Which of 9 crystals of space group I4mm has a maximum zone-centre phonon frequency without LO shift of 575 cm⁻¹, within 10 cm⁻¹? Calculations with PET-OMat-S in UPET answer this, one candidate at a time. Previous calculations have already established the volume per atom of the candidates, and these values are listed here.

\begin{tabular}{lr}
\hline
candidate & volume per atom (Å³) \\
\hline
Hf2NbCN2 & 11.7 \\
Cs2NiBrCl5 & 32.2 \\
BaNi2GePb & 22.8 \\
CoNiPtSi6 & 14.1 \\
NiRhRu & 13.0 \\
BaHfNiO4 & 13.6 \\
NiCu3Ru & 12.1 \\
Ti2NbCN2 & 10.4 \\
ZrHfZn6 & 16.6 \\
\hline
\end{tabular}

Earlier results for crystals of space group I4mm show that those with a larger volume per atom mostly have a lower maximum zone-centre phonon frequency without LO shift. This guides the choice among the candidates. For the first candidate, BaNi2GePb, the maximum zone-centre phonon frequency without LO shift is found to be 245 cm⁻¹. As the last result is too low, we move to Ti2NbCN2, whose volume per atom is smaller at 10.4 Å³, and obtain 669 cm⁻¹. A straight line through the last two results puts the target at a volume per atom of about 13.1 Å³. Of the candidates left, NiRhRu comes nearest, with 13.0 Å³, and it gives 252 cm⁻¹. Joining the last two results by a straight line suggests a volume per atom of about 11.0 Å³ for the target. Among the crystals not yet calculated, Hf2NbCN2, with 11.7 Å³, lies nearest, and its result is 580 cm⁻¹. This meets the target 575 cm⁻¹ within the tolerance, and the search among the crystals concludes after four runs.